## Screening crystals of space group Cm by transverse speed of sound

We set out to find which of 14 crystals of space group Cm has a transverse speed of sound of 3.47 km/s, within 0.08 km/s, calculating the transverse speed of sound with SevenNet-0 in SevenNet for one candidate at a time.

Earlier calculations have already given the volume per atom for every candidate, and these values are collected in the following table.

\begin{tabular}{lr}
\hline
candidate & volume per atom (Å³) \\
\hline
Hf3Nb3CrN7 & 11.2 \\
VCrB2 & 8.7 \\
Sc5InO9 & 11.7 \\
MgIn2Cd2SiO8 & 13.2 \\
Mg5Se2S3 & 24.6 \\
MgZnCd3O5 & 15.0 \\
MnFeNi & 10.6 \\
CaMg2CdTe4 & 37.5 \\
Hg5Te3Se2 & 34.5 \\
AlGaW2S8 & 20.1 \\
Mg5SnO6 & 13.4 \\
Na3Y3Se5S & 25.6 \\
AlGa4P5 & 20.9 \\
Mg3In2GeO8 & 12.1 \\
\hline
\end{tabular}

For crystals of space group Cm, previous results indicate that the transverse speed of sound tends to be lower where the volume per atom is larger, and the choice of the next candidate followed this trend.

For AlGa4P5, the first candidate, the transverse speed of sound turned out to be 2.78 km/s. That was lower than wanted, so the search continued with MgIn2Cd2SiO8, which has a smaller volume per atom at 13.2 Å³. Its result was 2.57 km/s. With MgIn2Cd2SiO8, the result moved away from the target instead of toward it, a reminder that the volume per atom does not decide everything. The search continued. Since the value lay below the target, the next candidate was VCrB2, which has a smaller volume per atom of 8.7 Å³, and its calculation returned 4.15 km/s. From a linear estimate based on the last two results we expected the target near a volume per atom of 10.6 Å³, so we took MnFeNi, the closest remaining candidate at 10.6 Å³, and obtained 3.51 km/s. That matches the target of 3.47 km/s, and the search was complete.